The aim of this series of runs is to find the thickness of a film with (001) faces at which the band gap of BaO2 (I4/mmm) reaches 4.37 eV, within 0.02 eV. Each run is an HSE06@PBE calculation in GPAW. Structural relaxation was done in a separate, earlier step with r2SCAN, and the values here were computed on the resulting structures. Because runs are possible only at 3.4, 6.9, 10.3 and 13.7 Å, any setting outside this list lies beyond what the data set can address.

The first run, at 6.9 Å, gives 4.17 eV. Being too low, this first value calls for a second run to find the direction. At 13.7 Å the result is 3.99 eV. Since the previous step led away from the target, the setting is changed the other way, to 3.4 Å, where the value is 4.38 eV. This is within the tolerance of the target, so the search ended here after three runs.